Goal: a Young's modulus of 129.8 GPa, within 8.0 GPa, among 14 crystals of three elements. Candidates are run singly with PBEsol in the unnamed plane-wave code. The volume per atom of each candidate is known from earlier calculations and is listed below.

| candidate | volume per atom (Å³) |
|---|---|
| In2AsP (Pm) | 26.8 |
| AlCoCu (I4mm) | 11.5 |
| Ti7NbC4 (R3m) | 13.1 |
| Hf3MoN4 (Cmmm) | 11.0 |
| Ga5AsP4 (R3m) | 20.6 |
| Mg2Cd3Te5 (I-4m2) | 33.8 |
| GeSn3S8 (C2) | 26.7 |
| Zr2AlSi2 (Immm) | 16.9 |
| Cu3AsS4 (I-42m) | 17.8 |
| CsBaI3 (cubic perovskite) | 58.0 |
| PdMoSi2 (P4/mmm) | 13.7 |
| Na6CdBr8 (Fm-3m) | 27.6 |
| AlGa4As5 (R3m) | 22.7 |
| Pt4SiGe (C2/m) | 15.9 |

Among crystals of three elements, a larger volume per atom has mostly gone with a lower Young's modulus in earlier results. The search uses this to choose candidates. Ti7NbC4 is calculated first and gives 186.1 GPa. The value is too high. Ga5AsP4, whose volume per atom is larger at 20.6 Å³, gives 126.5 GPa. This is close enough to 129.8 GPa. The crystal sought has been found after two runs.